In this exercise we search among 11 crystals of 5 elements for one whose mean nearest-neighbour distance is 2.4701 Å within 0.0300 Å. Each candidate is calculated in turn with PBEsol in VASP. The table below gives the mean atomic mass of each candidate, which is known in advance.

```
candidate       structure  mean atomic mass (u)
AlGa3In2As5P           Cm                 72.61
Sc2AlGa3P5N          P31m                 41.24
AlInB6As4P4            P1                 39.39
SrCaZrRuO6           Pmmm                 41.60
ZrHfTiSiO8             P2                 39.47
Mg3Zn6Cd3Se4S8         Cm                 57.28
Cs2NaLaBr4Cl2      I4/mmm                 81.82
ZnHg3TeSe2S          Amm2                123.09
La2B4BrClO8            P1                 35.28
HfGa2Cu2SnO8         Imm2                 49.41
Zn2Cd2Hg2Se3S3         Pc                 90.82
```

Earlier results for crystals of 5 elements show that those with a higher mean atomic mass mostly have a larger mean nearest-neighbour distance, and we use this to guide the choice among the candidates.

Beginning with ZnHg3TeSe2S, we find 2.5661 Å. We are above the target and therefore move to a lower mean atomic mass. For Zn2Cd2Hg2Se3S3, at 90.82 u, we find 2.4648 Å. With this result the search ends, since the crystal matches the target of 2.4701 Å.